# The pressure at which Sc2Ge2Te3S2 (Cm) reaches a given band gap

The runs below search for the pressure that gives Sc2Ge2Te3S2 (Cm) a band gap of 1.124 eV, allowing 0.030 eV either way. They were done with HSE06 in VASP. Structural relaxation was done beforehand with r2SCAN, and the values here were calculated on those structures. Within this data set, results can only be looked up at 0, 1.5, 3 and 6 GPa.

The first setting tried is 0 GPa, and the result is 1.310 eV. The search started at one end of the available settings. That first value is too high, so the remaining candidates all lie on one side, and 3 GPa comes next. Its result is 0.988 eV.

A linear estimate from the last two runs gives about 1.7 GPa. The next run is therefore at 1.5 GPa, the nearest available setting, and the result is 1.126 eV. That lies close enough to the target of 1.124 eV, so no further runs are needed.